## Screening crystals that contain oxygen for a target Young's modulus

The goal is a crystal with a Young's modulus of 205.63 GPa, within 10.00 GPa, from a pool of 15 crystals that contain oxygen. Calculations with PBEsol, run in the unnamed code, check the candidates one by one. The table shows the volume per atom for every candidate, taken from earlier calculations.

```
candidate  structure  volume per atom (Å³)
CeZr3O8        Pm-3m                 11.37
KNaNb2O6         R3m                 12.61
Ta2NbWO8        Imm2                 11.51
BaSr3CaO5         Cm                 16.95
SrAgO2        P4/mmm                 14.51
Sr2ZrHfO6     P4/mmm                 13.96
NaTaO2      P6_3/mmc                 10.79
NbAlO4          Pbcn                 10.02
Sc6Al2O        Fm-3m                 18.59
MgGaInO4         R3m                 11.67
InMoO4          Cmmm                 12.00
ZnAlNO        Pca2_1                 11.02
GeO2            Pa-3                  8.71
WSiO4           Cmmm                  9.34
TiO2        I4_1/amd                 11.31
```

A pattern from earlier results for crystals that contain oxygen helps here: those whose volume per atom is larger mostly have a Young's modulus that is lower.

For WSiO4, the first candidate, the result is 425.86 GPa.

The value is above the target, so the next choice is SrAgO2, with a larger volume per atom of 14.51 Å³, and it gives 135.89 GPa.

The last two results, taken along a straight line, suggest a volume per atom of about 13.27 Å³. Among the remaining candidates, KNaNb2O6 with 12.61 Å³ lies closest. Its result is 81.09 GPa.

Here the rule of thumb fails: KNaNb2O6 takes the result away from the target. Clearly the volume per atom is not the whole story, and the search goes on. Since the result is too low, the search turns to NbAlO4, whose volume per atom is smaller at 10.02 Å³. Its result is 300.60 GPa.

If the last two results are joined by a straight line, the target falls at a volume per atom of roughly 11.14 Å³. Of the remaining crystals, ZnAlNO (11.02 Å³) is nearest, and it yields 197.65 GPa.

This crystal meets the target, and the search stops here.